The task is to find, among 8 crystals of space group I4/mmm, one whose volume per atom equals 9.2 Å³ within 0.6 Å³. Calculations with PBEsol+D3(BJ) in VASP are done one candidate at a time.

Each candidate is listed with its mean atomic mass, which is known beforehand.

```
candidate  mean atomic mass (u)
In                       114.82
LaC2                      54.31
TlCu2S2                   79.12
MoSi2                     50.71
WSi2                      80.00
I                        126.90
Sb                       121.76
HfH3                      45.38
```

Earlier results suggest a rule that holds for crystals of space group I4/mmm. Where the mean atomic mass is higher, the volume per atom is mostly larger as well. We follow this rule in choosing candidates.

1. A first calculation, for WSi2, gives a volume per atom of 13.0 Å³.
2. The result lies above the target. We therefore turn to a crystal with a lower mean atomic mass: MoSi2, at 50.71 u. Its value is 12.9 Å³.
3. This is too high. The next candidate should have a lower mean atomic mass. We take HfH3, with a mean atomic mass of 45.38 u. It gives 6.6 Å³.

The search ends here without a match. The results so far, together with the rule that guided the search, place the wanted crystal at a mean atomic mass between 45.38 u and 50.71 u. None of the untried candidates lies in that range. The closest result was that of HfH3, at 6.6 Å³.